Among 10 crystals that contain oxygen, we seek one whose Young's modulus equals 32.98 GPa within 5.00 GPa, evaluating the candidates one after another with PBE in the unnamed plane-wave code. Earlier calculations provide the volume per atom for every candidate, as summarised below.

| candidate | structure | volume per atom (Å³) |
|---|---|---|
| TaAlPb2O6 | Fm-3m | 12.404 |
| Zr2Sn3O10 | Cmmm | 12.822 |
| NaLiTaNbO6 | R3 | 11.692 |
| HfWO4 | P-1 | 11.213 |
| Ba3ZrRu2O9 | P-3m1 | 13.702 |
| Ca2NbBiO6 | Amm2 | 21.770 |
| CaAlGa3O7 | P1 | 13.702 |
| SrSn2PbO6 | P4/mmm | 13.937 |
| Zr4TeS3O4 | R3 | 16.558 |
| SrHf2SnO6 | Pmm2 | 14.499 |

The choice of candidates was guided by earlier results for crystals that contain oxygen, in which a larger volume per atom mostly came with a lower Young's modulus.

The first candidate is HfWO4, whose Young's modulus comes out as 264.26 GPa.

To bring the result down, we choose a crystal with a larger volume per atom, Zr4TeS3O4 at 16.558 Å³, which gives 121.44 GPa.

Since the result lies above the target, we turn to a crystal with a larger volume per atom, namely Ca2NbBiO6 (21.770 Å³), which yields 36.21 GPa.

Its value matches the target of 32.98 GPa within the tolerance, so this crystal is the one the search was looking for.